The surface energy of TaSi2 (I4/mmm) depends on the thickness of a film with (001) faces. We look for the thickness of a film with (001) faces at which it equals 2.263 J/m², within 0.007 J/m². All runs use PBEsol in VASP. The allowed settings are 4.1, 8.2, 12.3 and 16.3 Å, and no others.

A first calculation at 16.3 Å yields 2.127 J/m². A first result below the target at the outermost setting leaves only one direction open. The search therefore turns to 12.3 Å and finds 2.161 J/m². We are closer, but still short of the target. We push on to 8.2 Å and get 2.175 J/m². The last step went the right way, but not far enough. We continue to 4.1 Å. This gives 2.267 J/m². The value matches the target within the tolerance. The search is complete after four runs.